# Matching a required mean nearest-neighbour distance among crystals that contain carbon

Which of 12 crystals that contain carbon has a mean nearest-neighbour distance of 2.0221 Å, within 0.0100 Å? The mean nearest-neighbour distance is calculated with PBEsol in VASP, one candidate at a time. Known values of the mean atomic mass for all candidates:

<table>
<tr><th>candidate</th><th>structure</th><th>mean atomic mass (u)</th></tr>
<tr><td>Ru2MoCN2</td><td>P3m1</td><td>56</td></tr>
<tr><td>Hf2NbC2N</td><td>P3m1</td><td>81</td></tr>
<tr><td>VMoC2</td><td>R-3m</td><td>43</td></tr>
<tr><td>TaVC2</td><td>I4_1/amd</td><td>64</td></tr>
<tr><td>HfTa3WC5</td><td>Imm2</td><td>97</td></tr>
<tr><td>SiGeC</td><td>Imm2</td><td>38</td></tr>
<tr><td>HfV3C4</td><td>Pm-3m</td><td>47</td></tr>
<tr><td>Nb2CN</td><td>P-3m1</td><td>53</td></tr>
<tr><td>Si8Ge5C3</td><td>Cm</td><td>39</td></tr>
<tr><td>Si2GeC3</td><td>Cm</td><td>27</td></tr>
<tr><td>Si6PbC7</td><td>R3m</td><td>33</td></tr>
<tr><td>Ti3AlC</td><td>Pm-3m</td><td>37</td></tr>
</table>

Among crystals that contain carbon, a higher mean atomic mass has mostly gone with a larger mean nearest-neighbour distance in earlier results, and the search uses this as a guide.

The search starts with HfTa3WC5, which gives 2.2093 Å. The result is too high. A crystal with a lower mean atomic mass follows, TaVC2 at 64 u, and gives 2.1199 Å. Drawing a straight line through the last two results gives a mean atomic mass of about 28 u. Si2GeC3, with 27 u, lies nearest and yields 1.7342 Å. A straight line through the last two results puts the target at a mean atomic mass of about 55 u. Of the crystals left, Ru2MoCN2 comes nearest (56 u) and gives 2.0276 Å. Its result meets the target of 2.0221 Å within the tolerance, and the search among the crystals ends.